Among 13 crystals that contain aluminium, a crystal with a maximum zone-centre phonon frequency without LO shift of 661.00 cm⁻¹ (tolerance 20.00 cm⁻¹) is sought. Each candidate is calculated separately with PET-OMat-S in UPET. Values of mean nearest-neighbour distance for all candidates are available from earlier calculations and are given in the table.

| candidate | mean nearest-neighbour distance (Å) |
|---|---|
| Al4Co2NiIr (P4/mmm) | 2.5090 |
| Al2In2SbAs3 (Pm) | 2.5526 |
| Y4AlGa3N8 (P3m1) | 2.0646 |
| AlBAsN (P3m1) | 1.8104 |
| AlInPt (half-Heusler) | 2.6963 |
| AlW4S8 (F-43m) | 2.3340 |
| AlCoAg2 (P3m1) | 2.5898 |
| AlCuAg2 (I-4m2) | 2.7483 |
| La3Al2FeO9 (Cmmm) | 2.0576 |
| Al2GaTlSb4 (P-4m2) | 2.7340 |
| AlFe6Si (R-3m) | 2.4116 |
| Al2In4P3N3 (P3m1) | 2.2113 |
| Al2Ga2SbN3 (Pm) | 2.0235 |

For crystals that contain aluminium, earlier results indicate that mean nearest-neighbour distance and maximum zone-centre phonon frequency without LO shift mostly move in opposite directions: a larger mean nearest-neighbour distance goes with a lower maximum zone-centre phonon frequency without LO shift. This relation is used to select candidates. The first candidate is Al2Ga2SbN3. Its maximum zone-centre phonon frequency without LO shift is 741.70 cm⁻¹. The value is too high. Y4AlGa3N8, with its larger mean nearest-neighbour distance of 2.0646 Å, is calculated next and yields 706.74 cm⁻¹. Since the value exceeds the target, the search moves to a larger mean nearest-neighbour distance. Al2In4P3N3, at 2.2113 Å, gives 703.63 cm⁻¹. To lower the result, AlW4S8 is chosen, whose mean nearest-neighbour distance is larger (2.3340 Å). Its value is 431.16 cm⁻¹. The search ends here without a candidate. According to the rule that guided it and the values computed so far, the wanted crystal would have a mean nearest-neighbour distance from 2.2113 Å to 2.3340 Å, and none of the candidates not yet computed lies in that interval. Of the crystals computed, Al2In4P3N3 came closest, at 703.63 cm⁻¹.